Biaxial strain in the (10-10) plane needed to reach a target density for Ga3In2Sb4P (R3m)

Goal: find the biaxial strain in the (10-10) plane at which Ga3In2Sb4P (R3m) has a density of 5.512 g/cm³ within 0.010 g/cm³, using PET-MAD-S 1.6 calculations in UPET 0.3.1. Sampling is restricted to -3, -2, -1 and 0 %, with nothing in between.

At -3 %, the first run gives 5.579 g/cm³.

Next is -2 %, chosen because stretching a crystal usually lowers its density and the value so far is too high. It gives 5.511 g/cm³. The target of 5.512 g/cm³ is met within the tolerance, and the search is complete after two runs.